Band gap of crystals that contain hafnium: locating a target value

Which of the 10 crystals that contain hafnium has a band gap of 4.32 eV, within 0.10 eV, is found by calculating candidates in turn with r2SCAN+D3(BJ) in the unnamed plane-wave code.

For each candidate, the formation energy is already available from previous calculations:

| candidate | structure | formation energy (eV/atom) |
|---|---|---|
| HfTi3Si4 | Pmmm | -0.5430 |
| Hf2TiSe4S2 | C2/m | -1.5690 |
| HfO2 | fluorite | -3.7636 |
| HfSe2 | R-3m | -1.5451 |
| HfSiSe4 | I4_1/amd | -0.8507 |
| Zr2Hf3SeS9 | Cm | -1.8534 |
| NaHf2HO5 | Cm | -2.8928 |
| HfTi3O8 | Immm | -3.4373 |
| ZrHfTiGeO8 | P2 | -3.1071 |
| Hf3SeS5 | Cm | -1.8341 |

In earlier results for crystals that contain hafnium, the formation energy and the band gap mostly move in opposite directions: a higher formation energy, a smaller band gap. This trend guides the search among the candidates. First candidate: HfSiSe4, with 1.15 eV. The last result is too low, so the next candidate has a lower formation energy: ZrHfTiGeO8, with -3.1071 eV/atom. It gives 3.39 eV. Since the value is below the target, we move to a lower formation energy and take HfO2, whose formation energy is -3.7636 eV/atom. The result is 4.32 eV. The result is within the tolerance, so this is the crystal that was looked for.